The aim is to find the thickness of a film with (10-11) faces at which the mean nearest-neighbour distance of TiB2 (P6/mmm) reaches 1.9245 Å, within 0.0010 Å, using r2SCAN calculations in the unnamed plane-wave code. We can run the calculations at 6.1, 8.1, 10.1 and 12.1 Å, and at no other settings.

The first run, at 8.1 Å, gives 1.9173 Å. That is too low, and one run does not show which way to go, so a second run follows at 12.1 Å. It gives 1.9286 Å. Next, 10.1 Å is chosen because it lies between 8.1 Å and 12.1 Å, whose results enclose the target. It gives 1.9241 Å. The search is complete after three runs, since the value meets the tolerance.